**Screening crystals that contain magnesium for a wanted formation energy**

Search over 8 crystals that contain magnesium for a formation energy of -2.6192 eV/atom within 0.0700 eV/atom. Method: PBEsol in Quantum ESPRESSO, one candidate per run.

Earlier calculations give the volume per atom of each candidate:

```
candidate             volume per atom (Å³)
Sr2CaMgCu4Sb4 (C2/m)                  22.7
MgAl4HgO8 (F-43m)                     10.2
MgMn4S6 (R-3)                         15.4
MgTiN2 (I-42d)                        12.4
MgZnTe2 (P3m1)                        30.6
MgCu (CsCl type)                      15.0
Mg2ZnO3 (I4/mmm)                       9.5
MgCd2TeS2 (P3m1)                      27.1
```

In earlier results for crystals that contain magnesium, volumes per atom and formation energies mostly rise together, a larger volume per atom going with a higher formation energy. This guides the choice.

Sr2CaMgCu4Sb4 comes first and yields -0.5626 eV/atom. The result is too high. MgAl4HgO8, with the smaller volume per atom of 10.2 Å³, follows and gives -2.6238 eV/atom. This crystal is therefore the answer, found after two runs.